Share of O replaced by S as a handle on the lattice parameter b of CaZnO2 (Pmmn)

The task is to find the share of O replaced by S that brings the lattice parameter b of CaZnO2 (Pmmn) to 5.393 Å, within 0.030 Å, using PBEsol in Quantum ESPRESSO. Before guessing, remember that the setting can only be 0, 25, 75 and 100 %, because those are the runs we are able to do.

At 0 %, the first calculation comes out at 4.639 Å. Look at where we started: an end of the range, and the value was already too low. Only one direction is left, so we go to 75 %, which gives 5.406 Å. So we are within the tolerance of the target and can stop here. An interpolation between the runs gives about 73.7 % as the setting for exactly 5.393 Å.